Screening crystals that contain germanium for a chosen elastic constant C12

The question was which of 17 crystals that contain germanium came to an elastic constant C12 of 93.6 GPa, within 6.0 GPa. Candidates were calculated one after the other with PET-OMat-S in UPET 0.3.1.

The table below records the volume per atom of the candidates, taken from earlier calculations.

| candidate | structure | volume per atom (Å³) |
|---|---|---|
| TiSi4GeN8 | I-4 | 10.58 |
| Nb4GeC3 | P-43m | 16.58 |
| Si2Ge | I4_1/amd | 21.38 |
| Ge4SnPb | P3m1 | 29.18 |
| TaVGe2 | R-3m | 17.03 |
| Si14GeC | P-4m2 | 19.02 |
| Zr4Hf2Ni3Pt3Ge6 | P-4m2 | 18.38 |
| La2Zn3Pd4Ge3 | P6/mmm | 18.89 |
| HfSi3Ge2C2 | R3m | 15.16 |
| Ti2Fe4GeC | R-3m | 10.98 |
| CoSiGe | half-Heusler | 13.97 |
| Cd3Ge3B2C2 | P-6m2 | 15.95 |
| Ge6SnPb | P3m1 | 27.34 |
| Ge7Sn8C | F-43m | 28.12 |
| Co6Pt2SiGe3 | P3m1 | 12.73 |
| NiGe | CsCl type | 13.11 |
| Na2ZnGe | F-43m | 19.85 |

The next candidate was chosen using earlier results for crystals that contain germanium, in which a larger volume per atom mostly came with a lower elastic constant C12.

Started with Zr4Hf2Ni3Pt3Ge6, which gave 77.1 GPa. Since the value was too low, the next candidate needed a smaller volume per atom. TaVGe2, at 17.03 Å³, was run and gave 93.7 GPa. The value fell within the tolerance, so the search ended with this crystal.